### Screening of crystals that contain indium for a chosen value of the maximum zone-centre phonon frequency without LO shift

Which of 9 crystals that contain indium reaches a maximum zone-centre phonon frequency without LO shift of 714.01 cm⁻¹ within 20.00 cm⁻¹? I address this with PET-OMat-S calculations in UPET 0.3.1, one candidate after another. I start from the bulk modulus values of the candidates, known from earlier calculations and collected in the following table.

| candidate | structure | bulk modulus (GPa) |
|---|---|---|
| Al2Ga3InN6 | R3 | 165 |
| Mn3In2Re3C2 | Pmmm | 152 |
| AlIn2P2N | P3m1 | 77 |
| In3AsP2 | I-4m2 | 54 |
| In2SbP | P3m1 | 44 |
| Sc5In2N7 | C2/m | 181 |
| GaIn3Sb2As2 | Pmm2 | 44 |
| Cs2InAuI6 | P4/mmm | 18 |
| InAlN2 | P4/mmm | 187 |

For crystals that contain indium, earlier results indicate that the maximum zone-centre phonon frequency without LO shift is mostly higher where the bulk modulus is higher. This guides my choice.

1. In2SbP is calculated first and gives 274.51 cm⁻¹.
2. Too low. A crystal with a higher bulk modulus comes next, namely Al2Ga3InN6 at 165 GPa, which gives 704.45 cm⁻¹.

I therefore take this crystal as the one I was looking for, since its result meets the target within the tolerance. In total I made two runs.